### Si3Ge3PbC (Pmm2): the biaxial strain in the (100) plane needed for a wanted volume per atom

I search for the biaxial strain in the (100) plane that brings the volume per atom of Si3Ge3PbC (Pmm2) to 19.304 Å³ ± 0.020 Å³, calculating with PET-OMAD-S in UPET 0.3.1. Available settings: -1, 0, +1 and +2 %. Calculations at other settings are not possible.

Run one, at +2 %: 19.742 Å³. My current result is too high, and stretching a crystal usually gives it more volume. I therefore chose 0 % and obtained 19.441 Å³. Fitting a straight line to the last two runs, I expect the target near -0.9 %. The run at -1 %, the nearest option, gives 19.295 Å³. This result lies within the tolerance of the target, and I stop after three runs.